# Finding the share of Nb replaced by W that gives Nb (bcc) the wanted bulk modulus

The aim is to locate the share of Nb replaced by W for which Nb (bcc) has a bulk modulus of 146 GPa, accurate to 7 GPa, and UPET 0.3.1 calculations at the PET-OMAD-S level serve this purpose. Only the settings 0, 25, 50, 75 and 100 % are accessible to the calculations, which restricts the comparison to these points.

Starting at 100 %, one obtains 295 GPa. A value that is too high at the very end of the range leaves only the settings on one side to be tried, and the search accordingly moved to 50 %, where the result was 216 GPa.

Linear estimation from the two most recent results places the target near 6 %. The closest setting on offer is 0 %, where the result is 147 GPa. As this result falls within the tolerance around the target of 146 GPa, the search stopped at this point.